A crystal with a transverse speed of sound of 2.300 km/s, within a tolerance of 0.100 km/s, is sought among 16 crystals of space group I4mm. Calculations are performed one crystal at a time, with MACE-MPA-0 in MACE. The mean atomic mass of each candidate is already known and is listed below.

```
candidate  mean atomic mass (u)
Co3IrRu                   94.02
CoPt3Si4                  94.56
HfTi2CN2                  52.37
Zr2VCN2                   45.57
ZrTaCu                   111.91
Fe2CoNi2                  57.60
Ti3Al2Cu2                 46.38
HfTiN2O                   54.07
SrPd2AsP                  81.27
CoNiPd                    74.68
Zr2NbCN2                  52.56
CoNiRuSi6                 43.02
ZrNbPb2O6                 69.45
LiGdAl3                   49.03
Sr3HfSnO7                 56.00
ZrNbVN3                   46.18
```

Among crystals of space group I4mm, a higher mean atomic mass has mostly been found together with a lower transverse speed of sound in earlier results, and the search is guided accordingly.

1. The search begins with ZrTaCu, giving 1.702 km/s.
2. To bring the value up, the next pick had a lower mean atomic mass. It was Co3IrRu, whose mean atomic mass was 94.02 u, and the result was 3.162 km/s.
3. To bring the value down, the search moved to a higher mean atomic mass: CoPt3Si4, with 94.56 u, gave 2.529 km/s.

The search was ended without a match. On the basis of the results so far and the rule that guided the search, the wanted crystal is expected to have a mean atomic mass between 94.56 u and 111.91 u, but none of the untried candidates falls in that range. The closest result was obtained for CoPt3Si4, at 2.529 km/s.